The task is to find, among 13 crystals of space group P4/mmm, one with a maximum zone-centre phonon frequency without LO shift of 520 cm⁻¹ to within 10 cm⁻¹. I run PBEsol in GPAW for one candidate after another.

I list below the known volume per atom of the candidates, as obtained in earlier calculations.

| candidate | volume per atom (Å³) |
|---|---|
| Mg2ZnPd | 16.300 |
| LiTlI2 | 31.570 |
| ZrHfN2 | 11.584 |
| TaAl2Cu | 14.617 |
| CsNaF2 | 21.669 |
| TiAl2Rh | 14.629 |
| Ga2Cu | 15.237 |
| AlCo2W | 11.992 |
| Cs2TaNbO6 | 13.758 |
| Ta2CuW | 15.704 |
| Al3Ag | 16.293 |
| TiCu2Au | 14.146 |
| Ti2CuRu | 14.067 |

In earlier results for crystals of space group P4/mmm, the maximum zone-centre phonon frequency without LO shift mostly went down when the volume per atom went up. This guides the search.

1. The first candidate is Ti2CuRu, with a maximum zone-centre phonon frequency without LO shift of 321 cm⁻¹.
2. Too low, so I move to a smaller volume per atom and pick ZrHfN2 (11.584 Å³). The result is 517 cm⁻¹.

This crystal meets the target, and I end the search.